# Selecting among crystals of space group I-4m2 by formation energy

The aim here is to find which of 14 crystals of space group I-4m2 has a formation energy of -3.256 eV/atom within 0.100 eV/atom, calculating the formation energy with PBEsol in VASP 6.6.1 for one candidate at a time. Earlier calculations give the mean nearest-neighbour distance of every candidate, and these values are collected in the following table.

```
candidate   mean nearest-neighbour distance (Å)
Si4GeC5                                   1.899
FeCoPt2                                   2.644
GaGeSbS4                                  2.472
TaSi                                      2.518
PbBiSbTe4                                 3.075
Si4Ge5Pb                                  2.438
Bi2AsSeCl                                 2.978
Ga2InSbAs2                                2.540
GeSb2Te4                                  2.968
VInSi2O8                                  1.703
Mg3Cd2O5                                  2.045
Na2LaNdO4                                 2.379
Mg4CdSe5                                  2.577
ThHfSi2O8                                 1.742
```

For crystals of space group I-4m2, previous results indicate that the formation energy is mostly higher when the mean nearest-neighbour distance is larger, and the search made use of this.

For GeSb2Te4, the first candidate, the calculated formation energy is -0.007 eV/atom. Being too high, the result leads to ThHfSi2O8, a candidate with a smaller mean nearest-neighbour distance of 1.742 Å. Its calculation gives -3.325 eV/atom. This is the crystal the search was looking for, so no further candidates were examined.